# Searching crystals that contain indium for a target transverse speed of sound

Search among 12 crystals that contain indium for a transverse speed of sound of 1.537 km/s within 0.100 km/s, calculating one candidate at a time with PET-MAD-S 1.6 in UPET 0.3.1. Candidates and their known mean atomic mass:

| candidate | mean atomic mass (u) |
|---|---|
| AlInAg2Te4 (I-4) | 108.5 |
| AlIn2Sb2N (I-4m2) | 85.7 |
| Ga2In2N3F3 (R3) | 46.8 |
| In3Ag7Au2 (Amm2) | 124.5 |
| In5Sb3P2 (R3m) | 100.1 |
| AlGaIn2P4 (Cm) | 56.3 |
| In5As4N (R3m) | 88.8 |
| Sc3Ga2InN6 (C2) | 39.4 |
| Sc3AlInN5 (Cm) | 34.7 |
| In5SbP4 (Imm2) | 82.0 |
| MgIn4CuS8 (F-43m) | 57.4 |
| InCd2SbS4Br2 (Cm) | 74.9 |

For crystals that contain indium, earlier results link a higher mean atomic mass mostly to a lower transverse speed of sound, which guides the next choice.

First candidate: AlGaIn2P4, transverse speed of sound 3.078 km/s. This is too high, so a crystal with a higher mean atomic mass is taken next: In5As4N, whose mean atomic mass is 88.8 u. It gives 2.085 km/s. By a straight line through the last two points, the target lies near 106.7 u in mean atomic mass. AlInAg2Te4 (108.5 u) is nearest and gives 1.585 km/s. This is the crystal sought, found after three runs.